Task: find the biaxial strain in the (001) plane at which the volume per atom of Ti4CN (I-4m2) reaches 12.48 Å³, within 0.01 Å³. Each trial is a GFN1-xTB calculation in tblite. For this exercise, the available settings are limited to -1, -0.5, 0, +0.5 and +1 %.

Starting at -1 %, the result is 12.39 Å³. So far the result is too low, and it is known that stretching a crystal usually gives it more volume. The search therefore continues with 0 % and obtains 12.50 Å³. With the target between the values at -1 % and 0 %, a run at -0.5 %, which lies between them, gives 12.44 Å³. In the end, neither -0.5 % nor 0 % gives a result within the tolerance, although 12.48 Å³ lies between their results and the two settings are neighbours. The closer one is 0 %, at 12.50 Å³. A straight line through both results hits the target near -0.17 %.